Adjusting biaxial strain in the (001) plane to reach a set mean nearest-neighbour distance for In3AsP2 (Cm)

Question: at which biaxial strain in the (001) plane does the mean nearest-neighbour distance of In3AsP2 (Cm) reach 2.544 Å, within 0.002 Å? Answered by calculations with PET-OMat-S+D3(BJ) in UPET. Settings that can be run are limited to -3, -2, -1 and 0 %.

The first calculation, at -1 %, yields 2.556 Å.

So far the value is too high. The next run uses -2 %, chosen because stretching a crystal usually moves its atoms apart. It gives 2.545 Å.

That meets the target 2.544 Å within tolerance. Search stopped after two runs.